## MgCN2 (R-3m): the pressure that gives a wanted band gap

Question: which pressure gives MgCN2 (R-3m) a band gap of 3.474 eV, to within 0.020 eV? Runs with VASP at the PBEsol level settle it. Runs are available only at 0, 4, 8, 12 and 16 GPa.

Starting at 12 GPa, we obtain 3.405 eV.

Since the value is too low and one run leaves the direction open, we test 4 GPa and get 3.566 eV.

A linear estimate from the last two runs puts the target at about 8.6 GPa, so we run the closest setting, 8 GPa, and get 3.487 eV.

That matches 3.474 eV within tolerance, so the search stops here, after three runs.

In order of execution, the runs were as follows.

```
pressure (GPa)  band gap (eV)
12                      3.405
4                       3.566
8                       3.487
```